The ionisation energy we want: a search through films with (100) faces

I search 11 films with (100) faces for an ionisation energy of 6.9 eV, within 0.2 eV. Each candidate gets its own PBEsol calculation in CP2K. Before these calculations, PBE serves to relax the crystal structures.

We already have the band gap for every candidate from earlier calculations. They are:

```
candidate      crystal structure                   film  band gap (eV)
SrBr2(100)                  Pnma                  5.8 Å           4.43
NaBiSeS(100)              Pmn2_1                  8.4 Å           0.56
PbSbClO2(100)               Cmcm                  8.5 Å           1.33
AlGa4As5(100)                I-4                 18.2 Å           0.75
Na2PdAs2(100)               Cmcm                  6.0 Å           0.21
TaVO5(100)                Pmn2_1                  7.5 Å           1.95
Mg2HF3(100)                    –  9 Å, H at the surface           4.23
Al2O3(100)                  C2/m                 11.6 Å           4.15
ZrHfO4(100)                 P2_1                 15.3 Å           3.47
LaCuSeO(100)              P4/nmm                  6.1 Å           1.02
Si4GeSn(100)                Imm2        6.0 Å, H-capped           1.05
```

The choice follows a trend from earlier results for films with (100) faces: a larger band gap mostly comes with a higher ionisation energy.

Si4GeSn(100) goes first, at 4.5 eV. Since the result lies below the target, I pick ZrHfO4(100), whose band gap is larger at 3.47 eV. It gives 7.3 eV. The value is too high. Next is TaVO5(100), with a smaller band gap of 1.95 eV, and it gives 7.0 eV. This lies within the tolerance, so the search ends with this crystal after three runs.